The goal is a density of 14.738 g/cm³ for TaN (WC type), within 0.020 g/cm³. We look for the strain along [0001] under uniaxial stress that gives it. The runs use PBE in VASP. The catch is that runs exist for 0, +1.2, +2.4 and +3.6 % and for nothing in between.

Start with +1.2 %. The value comes out at 14.675 g/cm³. Right now we are too low. From physics, stretching a crystal usually lowers its density. So the next run should use 0 %. That run gives 14.791 g/cm³. The target 14.738 g/cm³ lies between the results for 0 % and +1.2 %. These two are neighbours among the settings. Neither result is within the tolerance. The closest is 0 %, with 14.791 g/cm³. A straight line between the two results reaches the target at about +0.5 %.